The net spin moment per atom of films with (100) faces that contain ruthenium and the search for a prescribed value

A net spin moment per atom of 0.82 μB, within 0.04 μB, is to be found among 11 films with (100) faces that contain ruthenium. Calculations with PBEsol in VASP are carried out for one candidate at a time. For each candidate, the mean nearest-neighbour distance has already been calculated. The values are given below.

```
candidate,crystal structure,film,mean nearest-neighbour distance (Å)
CeRuPO(100),P4/nmm,7.9 Å,2.255
Th2Co3RuAs4(100),–,"8 Å, Ru at the surface",2.435
SmRuSi(100),P4/nmm,4.2 Å,2.497
CoRuSi2(100),P2_1,9.1 Å,2.301
Ru3W3S2O10(100),–,"10 Å, S at the surface",1.971
AlCoRu(100),I4mm,7.1 Å,2.443
Ru3W3Se2O10(100),–,"10 Å, Se at the surface",1.989
CoRuSiGe(100),P2_1,9.2 Å,2.321
PdPt3Ru(100),–,"8 Å, Ru at the surface",2.621
LaMnRuSi2(100),I-4m2,6.1 Å,2.509
Co2Ru(100),–,"9 Å, Co at the surface",2.408
```

In earlier results for films with (100) faces that contain ruthenium, the net spin moment per atom mostly rises with the mean nearest-neighbour distance, a larger mean nearest-neighbour distance going with a larger net spin moment per atom. This trend guides the selection.

As the first candidate, SmRuSi(100) is taken. Its net spin moment per atom comes out as 1.92 μB. A crystal with a smaller mean nearest-neighbour distance is needed because the last value is too high. The choice falls on Ru3W3Se2O10(100) (mean nearest-neighbour distance 1.989 Å), which gives 0.09 μB. A straight line through the last two points meets the target at a mean nearest-neighbour distance of about 2.192 Å. The candidate nearest to this among those left is CeRuPO(100) (2.255 Å), which gives 0.11 μB. This result is too low, so a crystal with a larger mean nearest-neighbour distance is taken next: AlCoRu(100), with a mean nearest-neighbour distance of 2.443 Å. It gives 0.46 μB. For a target of 0.82 μB, the results and the rule of the search point to a mean nearest-neighbour distance between 2.443 Å and 2.497 Å. None of the candidates not yet computed has a mean nearest-neighbour distance in this range, and the search was therefore concluded after four runs. The closest result was that of AlCoRu(100), at 0.46 μB.